### How to pick, from single layers that contain bromine, a crystal with a given ionisation energy

Suppose we need a crystal with an ionisation energy of 7.46 eV, within 0.06 eV, and we have 13 single layers that contain bromine to choose from. The ionisation energy is calculated with r2SCAN in VASP 6.6.1, one candidate at a time. The geometry of each crystal was taken from a previous relaxation, which used PBE as its method. We can draw on earlier calculations here, since they give the band gap of every candidate. The table that follows summarizes them.

```
candidate	band gap (eV)
PbBrCl	3.31
MgSnBr6	2.46
ZnSnBr6	2.37
CoSBr	0.20
HgSnBr6	2.25
ZrBrN	2.21
CrCo3S4Br4	0.22
PbBr2	3.17
CrSBr	1.02
Mg2Br3Cl	5.71
CrBr3	2.11
TiBrN	0.91
Hg2Br3Cl	3.30
```

Earlier results for single layers that contain bromine show that those with a larger band gap mostly have a higher ionisation energy as well, and we can use this to guide our choice. To get started, we calculate Mg2Br3Cl and obtain 7.78 eV. To bring the value down toward the target, we pick a crystal with a smaller band gap, namely PbBrCl with 3.31 eV. It yields 7.48 eV. With this result we have found the crystal we were after, and no further calculations are needed. In total, the search for 7.46 eV took two runs.